The goal here is to find, among 12 crystals that contain gallium, a crystal with a mean nearest-neighbour distance of 2.57 Å, within 0.03 Å. Each candidate is calculated separately with TPSS in VASP.

The following table shows the known mean atomic mass of each candidate.

| candidate | mean atomic mass (u) |
|---|---|
| Ga2TeS2 (I4_1md) | 66.23 |
| Ga3As2P (Imm2) | 65.00 |
| MnGaPt2 (Heusler) | 128.71 |
| GaInS3 (Cc) | 56.14 |
| GaAlN2 (P-4m2) | 31.18 |
| Al3GaOs2 (C2) | 88.52 |
| Ga2O3 (C2/m) | 37.49 |
| Al2GaInSb4 (I-42m) | 90.69 |
| ZnGa4CdO8 (F-43m) | 41.76 |
| Al2GaAsP2 (P3m1) | 43.43 |
| GaIn2N3 (I4/mmm) | 56.90 |
| Al3GaRu2 (C2) | 58.80 |

Earlier results for crystals that contain gallium show that those with a higher mean atomic mass mostly have a larger mean nearest-neighbour distance. We use this to guide the choice of the next candidate.

1. The search starts with MnGaPt2, which gives 2.67 Å.
2. The value lies above the target. We therefore choose a crystal with a lower mean atomic mass, namely Al2GaInSb4 (90.69 u), which gives 2.70 Å.
3. The result for Al2GaInSb4 moved away from the target, against the rule of thumb. So the mean atomic mass is not all that counts. The search goes on. Since the result is above the target, we look for a lower mean atomic mass. Al3GaOs2, at 88.52 u, gives 2.58 Å.

With a result this close to 2.57 Å, this crystal is the answer, found after three runs.